Of 11 crystals that contain lead, one is sought whose elastic constant C13 comes to 15 GPa, within 1 GPa. Each candidate is calculated in turn with rVV10 in the unnamed code. From earlier calculations, the candidates have the following values of volume per atom:

\begin{tabular}{lrr}
\hline
candidate & structure & volume per atom (Å³) \\
\hline
PbI2 & P3m1 & 42.8 \\
PbAs2Te2Se2 & R-3m & 28.5 \\
SnPb2I6 & P-3m1 & 42.2 \\
PbAs2Te2S2 & R-3m & 27.0 \\
ZnPbTeSe & R3m & 33.1 \\
Sc2PbTe4 & R-3m & 32.2 \\
PbCl2 & P3m1 & 30.6 \\
PbBr2 & P3m1 & 35.5 \\
TiSnPb2O6 & P4mm & 14.5 \\
GePbC2 & P-6m2 & 19.0 \\
GePbSe3 & P3m1 & 26.2 \\
\hline
\end{tabular}

The search is guided by a trend seen in earlier results for crystals that contain lead: where the volume per atom is larger, the elastic constant C13 is mostly lower. The search starts with PbAs2Te2Se2, which gives 27 GPa. To lower the result, a crystal with a larger volume per atom is taken: PbBr2 (35.5 Å³). Its result is 14 GPa. This crystal meets the target of 15 GPa within the tolerance and is the one that was looked for.